## Finding the biaxial strain in the (110) plane that gives Ti3Cu (Cu3Au type) a desired strain normal to the plane

Suppose we need the strain normal to the plane of Ti3Cu (Cu3Au type) to be 0.9 %, within 0.2 %. Calculations with PBEsol in GPAW tell us which biaxial strain in the (110) plane achieves this. Calculations are available only at the following settings: -1, -0.5, +0.5 and +1 %.

We begin at −1 % and obtain 1.5 %. With the result too high, we can rely on a simple physical fact: a crystal that is stretched in a plane usually gets thinner across it. The setting that this suggests next is +0.5 %, and it gives −0.8 %.

A straight line through the last two runs reaches the target at about −0.61 %. The nearest available setting is −0.5 %, which gives 0.8 %. This is close enough to 0.9 % to end the search, which took three runs in total.